### Strain along [11-20] under uniaxial stress required for a target mean nearest-neighbour distance in InAg (WC type)

This section determines the strain along [11-20] under uniaxial stress for which InAg (WC type) has a mean nearest-neighbour distance of 2.991 Å, with a tolerance of 0.001 Å. The calculations were done with VASP at the PBE level. Calculations are available only at the following settings: 0, +0.75, +1.5 and +2.25 %.

Run 1 at 0 % gives 3.001 Å. Because the first run was made at an end setting and gave a value above the target, the search can continue on one side only. The next run uses +1.5 % and gives 2.994 Å. A straight line through the last two runs reaches the target at about +2.14 %. The nearest available setting is +2.25 %, which gives 2.991 Å. This meets the target of 2.991 Å within the tolerance, and the search stops here.